**Which of the crystals that contain vanadium reaches a chosen maximum zone-centre phonon frequency without LO shift**

Which of 15 crystals that contain vanadium has a maximum zone-centre phonon frequency without LO shift of 750.95 cm⁻¹, within 20.00 cm⁻¹? We calculate the maximum zone-centre phonon frequency without LO shift with MACE-MPA-0 in MACE, one candidate at a time. For every candidate the mean atomic mass is already known. The table gives it.

| candidate | mean atomic mass (u) |
|---|---|
| V2Ga2CoRe3 (R3m) | 107.4 |
| V3Cd8Pd (P4/mmm) | 96.5 |
| VMnC2 (P-6m2) | 32.5 |
| TiNbVN3 (Imm2) | 39.0 |
| VMnN (I-4m2) | 40.0 |
| Ti3V2MoN6 (Pmm2) | 35.5 |
| Hf2VNi (P4/mmm) | 116.7 |
| TiVC (P3m1) | 36.9 |
| VWGe4 (P4/mmm) | 87.6 |
| Sr3VMoO7 (I4mm) | 43.5 |
| V3CoNi3Si (Pm) | 52.0 |
| Ti3VO8 (P2/m) | 26.9 |
| VW2N3 (Immm) | 76.8 |
| Ta2NbV2CrC4 (Pm) | 65.7 |
| TiVGe (P-62m) | 57.1 |

The choice of the next candidate follows a trend seen in earlier results for crystals that contain vanadium: a higher mean atomic mass mostly comes with a lower maximum zone-centre phonon frequency without LO shift.

1. The first candidate is VW2N3, and its maximum zone-centre phonon frequency without LO shift comes out as 617.12 cm⁻¹.
2. Since the result falls short of the target, the next candidate has a lower mean atomic mass. We take TiVGe (57.1 u) and find 327.78 cm⁻¹.
3. Against the rule of thumb, the result for TiVGe moves away from the target. The mean atomic mass is thus only part of the picture, and we go on. Since the result falls short of the target, the next candidate has a lower mean atomic mass. We take Ti3VO8 (26.9 u) and find 755.54 cm⁻¹.

With this crystal the search reaches its goal. It takes three runs in all.